## Search over pressure for the minimum direct gap of K3AuO (Pm-3m)

K3AuO (Pm-3m), minimum direct gap. Want 0.560 eV, within 0.008 eV. Will scan pressure. PBE calculations in ABINIT. The available settings are 0, 1.5, 3 and 4.5 GPa. Nothing in between can be run.

Run 1, at 0 GPa, gives 0.619 eV.

The value from the first run was too high. That run was already at an end of the available settings. So the search moves to the one side left. Next is 1.5 GPa, with 0.565 eV. This meets the target of 0.560 eV. Done after two runs.